Using VASP 6.6.1 with r2SCAN, the cohesive energy is calculated for one of 9 crystals that contain carbon after another, until one comes within 0.020 eV/atom of 5.558 eV/atom. Each crystal structure had first been relaxed with r2SCAN+rVV10, and these calculations build on that.

To guide the choice, the mean atomic mass is known for all candidates:

```
candidate  structure  mean atomic mass (u)
CO2             Cmce                 14.67
MgC2          rutile                 16.11
CO2         P4_2/mnm                 14.67
MgBeC4          Cmmm                 13.56
CO2           rutile                 14.67
BeC2          rutile                 11.01
CS2           rutile                 25.38
CO2             Pbcn                 14.67
Mg3BeC8         Immm                 14.83
```

In earlier results for crystals that contain carbon, the ones with a higher mean atomic mass mostly had a lower cohesive energy. This serves as a guide for the search.

A first calculation for MgBeC4 yields a cohesive energy of 5.448 eV/atom. That is below the target. Next comes BeC2, with a lower mean atomic mass of 11.01 u, and it gives 5.557 eV/atom. That matches 5.558 eV/atom within the tolerance, so this crystal is the one sought, found after two runs.